We look for a crystal among 17 single layers whose electron affinity is 4.539 eV, to within 0.100 eV. Each candidate is calculated in turn with HSE06@PBE, using GPAW. The geometries were taken from an earlier relaxation with r2SCAN+rVV10.

The table below gives the band gap of the candidates, as obtained in earlier calculations.

| candidate | band gap (eV) |
|---|---|
| BN | 5.64 |
| CdH2O2 | 3.89 |
| SnPbO2 | 3.40 |
| Ge2Sb2S5 | 0.97 |
| W2Te3S | 1.50 |
| TlF | 4.45 |
| Hg2MoO4 | 3.53 |
| TlI | 3.38 |
| BiSb5Te6Se3 | 1.08 |
| WTe2 | 1.47 |
| GeSnSeS | 1.39 |
| SnPHO3 | 5.11 |
| Ge2Sb2Se5 | 0.89 |
| WS2 | 2.35 |
| MoSe2 | 1.94 |
| B2O3 | 7.59 |
| SnPS3 | 2.34 |

The choice of candidates is guided by earlier results for single layers, in which a larger band gap mostly came with a smaller electron affinity.

Starting with SnPbO2, we obtain an electron affinity of 1.888 eV.

To bring the value up, we go to a smaller band gap. The candidate Ge2Sb2Se5, at 0.89 eV, gives 4.501 eV.

This crystal therefore meets the requirement, which completes the search.